### Matching a target shear modulus within crystals that contain oxygen

Question: which of 9 crystals that contain oxygen reaches a shear modulus of 54.6 GPa, within 2.0 GPa? I compute candidates one by one using SevenNet-0 in SevenNet 0.13.0.

Earlier calculations supply the following volumes per atom for the candidates.

| candidate | volume per atom (Å³) |
|---|---|
| CaZnO2 (I4_1/amd) | 12.153 |
| Nb3VO8 (Immm) | 12.177 |
| NbSb3O10 (Cm) | 14.473 |
| MgScGaO4 (R3m) | 11.592 |
| SiGeSn2O8 (Cmm2) | 10.655 |
| Sr2ZrSnO6 (Pmm2) | 14.417 |
| ScAl2InO6 (P-3m1) | 10.945 |
| In4SiO8 (C2/m) | 13.660 |
| Na8GeSnO6 (P1) | 16.497 |

I rely on a trend from earlier results for crystals that contain oxygen: those whose volume per atom is larger mostly have a shear modulus that is lower. The first candidate is NbSb3O10, and its shear modulus comes out as 26.3 GPa. Since the value falls short, I move to a smaller volume per atom and choose Nb3VO8 (12.177 Å³). The result is 53.4 GPa. That puts it within the tolerance of the target, so this is the crystal sought, found after two runs.